Target: a maximum atomic spin moment of 1.959 μB (within 0.004 μB) for MnGaFeAs (P2_1). The biaxial strain in the (010) plane is varied and each setting is calculated with PBE in the unnamed plane-wave code. The crystal structures were relaxed beforehand with PBEsol. Calculations are available only at 0, +0.75, +1.5 and +2.25 %.

First run: +0.75 %, giving 1.901 μB. The value is below the target. With one point the direction is unknown, so the next run is at 0 %, giving 1.873 μB. A straight line through the last two runs reaches the target at about +2.30 %. The nearest available setting, +2.25 %, gives 1.961 μB. The result lies within the tolerance, and the search stops here.